For Pd3P2S8 (P-3m1), the biaxial strain in the (0001) plane was sought at which the effective hole mass equals 1.14 mₑ to within 0.01 mₑ, using CP2K with rev-vdW-DF2. These calculations start from structures relaxed with a different method, PBE+D3(BJ). Runs can be carried out at -1.5, -1, -0.5 and 0 % and at no other settings.

At 0 %, the first calculation yielded 1.20 mₑ. A value that was too high was obtained with the first run, which used an extreme setting. Settings on one side only are left to be tried. -0.5 % was run next and yielded 1.17 mₑ. A linear estimate from the last two results places the target near -1.00 %. The closest available setting is -1 %, which gave 1.14 mₑ. The target of 1.14 mₑ is thereby met within the tolerance, and the search was stopped.